Targeting a prescribed density of BaRu2As2 (I4/mmm) via the biaxial strain in the (001) plane

Objective: the biaxial strain in the (001) plane at which BaRu2As2 (I4/mmm) has a density of 7.57 g/cm³, to within 0.01 g/cm³. Method: PBE as implemented in VASP. Calculations are available only at the following settings: -2.25, -1.5, -0.75 and 0 %.

The search starts at 0 %, giving 7.49 g/cm³. It is known that stretching a crystal usually lowers its density. As the value so far is too low, the search moves to −1.5 %, which gives 7.57 g/cm³. As this is within tolerance of the target value, no further runs are needed.